# Finding the biaxial strain in the (100) plane that gives MgTi2O5 (Cmcm) a target mean nearest-neighbour distance

Using UPET 0.3.1 at the PET-OMAD-S level, we searched for the biaxial strain in the (100) plane giving MgTi2O5 (Cmcm) a mean nearest-neighbour distance of 1.8814 Å, within 0.0008 Å. Only -2, -1, 0, +1 and +2 % can be used as settings for the runs.

A first calculation at 0 % yields 1.8854 Å.

At this stage the value is too high. Given that stretching a crystal usually moves its atoms apart, the next setting is −1 %, at 1.8813 Å. That falls within the tolerance, which ends the search after two runs.